# Finding the biaxial strain in the (111) plane that gives AlN (zinc blende) a set in-plane stress

At which biaxial strain in the (111) plane does the in-plane stress of AlN (zinc blende) come to −7.8 GPa, within 0.8 GPa? We find out with MEAM in LAMMPS. Our data set gives results at -2, -1, +1 and +2 % only.

The first run, at +2 %, gives 7.0 GPa. Our current result is too high. Because more stretching needs more tensile stress, we choose +1 % next. That run gives 3.6 GPa. Fit a straight line to the last two points. It predicts the target at about −2.4 %. At −2 %, the nearest setting, we obtain −8.3 GPa. We are within the tolerance now, and the search stops after three runs.